Using r2SCAN in the unnamed plane-wave code, we look for the biaxial strain in the (0001) plane that brings the density of ZrSiC2 (P3m1) to 4.356 g/cm³, within 0.010 g/cm³. You may choose only among -1.6, -0.8, 0, +0.8 and +1.6 %, since no other settings can be run.

A first calculation at 0 % yields 4.465 g/cm³. At this point the value is too high. It is known that stretching a crystal usually lowers its density, so the search moves to +1.6 %. The result there is 4.360 g/cm³. With this result close enough to 4.356 g/cm³, the search ends after two runs.